The objective is a Fermi velocity of 7.20 ×10⁵ m/s for ZrPbAsN (P3m1), to within 0.03 ×10⁵ m/s, by adjusting the pressure. Each run is an LDA calculation in CP2K. Calculations are available only at the following settings: 0, 1, 2 and 4 GPa.

At 1 GPa, the initial run gives 7.05 ×10⁵ m/s.
The result lies below the target. To establish the direction, a second run is carried out at 2 GPa, which yields 7.19 ×10⁵ m/s.
This is within the tolerance of the target, and the search ends.